# Volume per atom of NbRuPb2O6 (P4/mmm) as a function of biaxial strain in the (001) plane

Task: find the biaxial strain in the (001) plane at which NbRuPb2O6 (P4/mmm) has a volume per atom of 13.36 Å³, give or take 0.04 Å³. Each run uses PBE in VASP. Runs are only possible at -2, -1, 0, +1 and +2 %.

At 0 %, the starting point, the value is 13.17 Å³. The result so far is too low. Physics gives a guide here: stretching a crystal usually gives it more volume. Following it, we choose +2 % and obtain 13.55 Å³.

A linear estimate from the last two points puts the target near +1.0 %. We run at +1 %, the closest setting on offer, and get 13.36 Å³. The result falls within the tolerance. No further runs are needed.